# Search for a given band gap in crystals of space group P2_1/m that contain sulfur

One candidate at a time, PBEsol runs in GPAW 26.7.0 look for a crystal among 11 crystals of space group P2_1/m that contain sulfur with a band gap of 1.1 eV, within 0.1 eV. The table lists the mean nearest-neighbour distance of each candidate, as known from earlier calculations.

| candidate | mean nearest-neighbour distance (Å) |
|---|---|
| AgSbSeS | 2.7279 |
| AlBiS3 | 2.4827 |
| BaSeS3 | 2.4112 |
| BaCSNCl | 1.9933 |
| In2BiSbSe2S2 | 2.8729 |
| Sn2SeS | 2.6716 |
| InBiS3 | 2.6355 |
| RbHS | 1.9102 |
| PbSO3 | 1.7510 |
| AgAsSeS | 2.6111 |
| GaBiS3 | 2.4038 |

Since a larger mean nearest-neighbour distance has mostly meant a smaller band gap for crystals of space group P2_1/m that contain sulfur in earlier results, the next candidate is picked by its mean nearest-neighbour distance. First up is AgSbSeS, at 0.0 eV. To go up, the next choice is BaSeS3, whose mean nearest-neighbour distance of 2.4112 Å is smaller. It gives 0.8 eV. Linear estimate: a mean nearest-neighbour distance of about 2.2924 Å. Nearest remaining candidate GaBiS3 (2.4038 Å), result 1.2 eV. This is the crystal that was wanted, and the search ends.